Which number of layers gives GaInSeS (R3m) a minimum direct gap of 2.82 eV, within 0.08 eV? Calculations with HSE06@PBE, carried out in GPAW, settle this. All calculations start from structures that had been relaxed with PBE+D3(BJ). The accessible settings are limited to 1, 2, 3 and 4 layers.

Starting at 3 layers, the calculation returns 1.54 eV.

The result lies below the target. A single run gives no direction, so the next run is at 1 layer. This yields 2.79 eV. This lies within the tolerance of the target, and the search ends.